Controlling the density of MoC (WC type) with the pressure: a worked exercise

Problem: at which pressure does the density of MoC (WC type) reach 8.891 g/cm³, within 0.020 g/cm³? We answer this with calculations using CHGNet 0.3.0 in the chgnet package. Runs are possible only at the settings 0, 5, 10, 15 and 20 GPa.

At 0 GPa, the calculation gives 8.577 g/cm³.

The value so far is too low. We know that pressure raises the density. This tells us which side to search. The next setting is 10 GPa, and it gives 8.821 g/cm³.

The linear estimate is 12.9 GPa. Of the available settings, 15 GPa is nearest. It yields 8.899 g/cm³.

The tolerance is met. The search took three runs.